Calculations with PBE+D3(BJ), performed with VASP, are used to establish at which biaxial strain in the (001) plane the volume per atom of SnO (P4/nmm) comes to 17.48 Å³ within 0.02 Å³. The settings open to calculation are restricted to 0, +0.5, +1 and +1.5 %.

The starting point is +0.5 %, for which 17.59 Å³ is found. The value obtained so far is too high. Since stretching a crystal usually gives it more volume, the next run is made at 0 %, which gives 17.48 Å³. Since this falls within the tolerance, the search is complete, two runs having been made.